# Adjusting the strain along [110] under uniaxial stress to set the band gap of ZrTiO4 (I-4m2)

We sought the strain along [110] under uniaxial stress at which ZrTiO4 (I-4m2) had a band gap of 2.211 eV, within 0.007 eV, and answered the question with PBEsol in ABINIT. No settings other than -2.4, -1.2, 0, +1.2 and +2.4 % could be used for the runs.

A first run was made at 0 %. It gave 2.258 eV. As the result lay above the target and the direction was not yet known, a second run was made at -2.4 %. This gave 2.300 eV. The last two runs, joined by a straight line, pointed to about +2.7 %. The next run was therefore made at +2.4 %, the nearest setting available, and gave 2.189 eV. A linear estimate from the last two runs placed the target near +1.4 %. The run was made at the nearest available setting, +1.2 %, and gave 2.225 eV. Although the target of 2.211 eV lay between the results of the adjacent settings +1.2 % and +2.4 %, neither result fell within the tolerance. +1.2 % came closest, giving 2.225 eV. Interpolating linearly between the two results, the target would have been reached at about +1.7 %.